Problem: at which biaxial strain in the (0001) plane does the density of states near the Fermi level of CuIr (WC type) reach 1.32 states/eV per atom, within 0.01 states/eV per atom? I answer this with PBEsol calculations in Elk 10.4.9. Only the following settings can be computed: 0, +0.75, +1.5 and +2.25 %.

At +0.75 % I obtain 1.22 states/eV per atom. Since the result is too low and a single run shows no direction, I add a run at +1.5 %. It yields 1.27 states/eV per atom.

The straight line through the last two runs crosses the target at about +2.25 %. I therefore calculate at +2.25 %, the nearest setting, which yields 1.32 states/eV per atom. That is close enough to the target of 1.32 states/eV per atom, and I stop.